Calculations with PET-OMAD-S in UPET determine at which share of Be replaced by Zr the density of Be (hcp) reaches 1.87 g/cm³, to within 0.20 g/cm³. The accessible settings are limited to 0, 16.7, 50, 83.3 and 100 %.

A first calculation at 16.7 % returns 3.28 g/cm³. One run cannot show the direction for a value above the target. A run at 83.3 % is added and gives 6.34 g/cm³. Wrong direction. The run at 0 %, on the other side, gives 1.91 g/cm³. That result meets the target of 1.87 g/cm³ within the tolerance. The search stops after three runs.

For reference, the full set of runs follows in chronological order.

| share replaced (%) | density (g/cm³) |
|---|---|
| 16.7 | 3.28 |
| 83.3 | 6.34 |
| 0 | 1.91 |